We determine the pressure at which the volume per atom of BaSrHf2O6 (P4/mmm) reaches 13.403 Å³, within 0.040 Å³, using PBEsol calculations in the unnamed code. Calculations are available only at 0, 2.5, 5, 7.5 and 10 GPa.

At 7.5 GPa, the first calculation yields 13.544 Å³.
The value so far is too high. Since pressure lowers the volume per atom, the next run used 10 GPa, which gave 13.381 Å³.
The result meets the target of 13.403 Å³ within the tolerance, ending the search after two runs.
Between the runs, interpolation gives about 9.66 GPa for a value of exactly 13.403 Å³.